### Searching crystals of three elements for a target density

Calculations with VASP at the SCAN level are applied to 14 crystals of three elements, one at a time, to find a crystal whose density is 3.81 g/cm³ within 0.40 g/cm³.

For all candidates the mean atomic mass is available in advance, as the following table shows.

| candidate | structure | mean atomic mass (u) |
|---|---|---|
| KAgCl2 | P-3m1 | 54.47 |
| Ga2CdS4 | spinel | 54.30 |
| Ge2Pb5C3 | P3m1 | 121.73 |
| NbMoN2 | P-3m1 | 54.22 |
| Mg6SbAs3 | R-3m | 49.24 |
| Si5Sn2Pb | Cmm2 | 73.13 |
| K3SbS4 | I-43m | 45.91 |
| AgNbO3 | P4mm | 49.75 |
| NiCuIr | P3m1 | 104.82 |
| InAlSb2 | R3m | 96.33 |
| Ti3NiSi8 | Pm-3m | 35.58 |
| ScInN2 | P-4m2 | 46.95 |
| TaCo2Ru | P4/mmm | 99.97 |
| Zn3Se2S | P3m1 | 64.36 |

The choice of candidates was guided by earlier results for crystals of three elements, in which a higher mean atomic mass is mostly accompanied by a higher density. The first calculation, for NbMoN2, returns 8.70 g/cm³. Because the last value is too high, Ti3NiSi8 is chosen next for its lower mean atomic mass of 35.58 u, yielding 3.61 g/cm³. The crystal thus satisfies the requirement, and the search concluded after two runs.